Objective: identify which of 13 crystals that contain germanium has a band gap of 1.85 eV, within 0.10 eV. The band gap is calculated for one candidate at a time with PBEsol in GPAW. The crystal structures were relaxed beforehand with PBE.

Known values of mean atomic mass for all candidates:

```
candidate      structure  mean atomic mass (u)
Co4SiGe            P-6m2                    56
Hf2SiGeO8            I-4                    49
Si3GeSn2N8            Pm                    36
Si7Ge3Sn3C            Cm                    56
PtGe         zinc blende                   134
SiGe2SnO8             C2                    35
Ge6SnPb               Pm                    95
Si3Ge               Pmma                    39
GeSn3O8            I-42m                    46
Pt3IrSi2Ge2           Pm                   122
Si4GeSn2C5            Pm                    40
Na2CuGe2O6        P2_1/c                    32
Si11Ge                Cm                    32
```

Selection rule, valid for crystals that contain germanium: a higher mean atomic mass mostly indicates a smaller band gap, according to earlier results. The search begins with SiGe2SnO8, which gives 2.81 eV. Above target. Selecting a higher mean atomic mass: Co4SiGe, mean atomic mass 56 u, result 0.00 eV. The two most recent results, on a straight line, reach the target at a mean atomic mass of approximately 42 u. Calculated next: Si4GeSn2C5 (40 u), with 0.00 eV. The value is too low. Si3GeSn2N8, with its lower mean atomic mass of 36 u, is calculated next and yields 1.80 eV. The search is complete: the crystal sought has been identified after four runs.